Target: a density of 5.9 g/cm³, give or take 0.4 g/cm³. Candidates: 15 crystals that contain tin. Method: MS2 in VASP, one crystal per run. The mean atomic mass of every candidate is already known:

| candidate | structure | mean atomic mass (u) |
|---|---|---|
| SiGe6Sn5 | P3m1 | 88.12 |
| Si3Ge6SnPb2 | P31m | 87.76 |
| Si3Sn3N8 | Pm | 39.46 |
| SnO2 | P4_2/mnm | 50.24 |
| Ta6SnSb | Pm-3 | 165.77 |
| Nb6InSn | Pm-3 | 98.87 |
| Mg2Sn | antifluorite | 55.77 |
| GeSnO4 | I-4m2 | 42.56 |
| In2Sn | antifluorite | 116.12 |
| SnPb3 | I-42d | 185.08 |
| PtSn2 | fluorite | 144.17 |
| CoCuAu4Sn2 | I4mm | 143.47 |
| Si3Sn | P-4m2 | 50.74 |
| CsSnIBrCl | Pmmm | 98.77 |
| Si3Ge5Sn2 | I-4m2 | 68.48 |

Earlier results for crystals that contain tin show that those with a higher mean atomic mass mostly have a higher density. That guides the choice here. The first run, for Nb6InSn, gives 8.9 g/cm³. Too high, so we go to a lower mean atomic mass: Si3Ge5Sn2 (68.48 u), which gives 4.7 g/cm³. A straight line through the last two results puts the target at a mean atomic mass of about 77.16 u. Of the candidates left, Si3Ge6SnPb2 comes nearest, at 87.76 u, and gives 5.7 g/cm³. So this is the crystal we were looking for.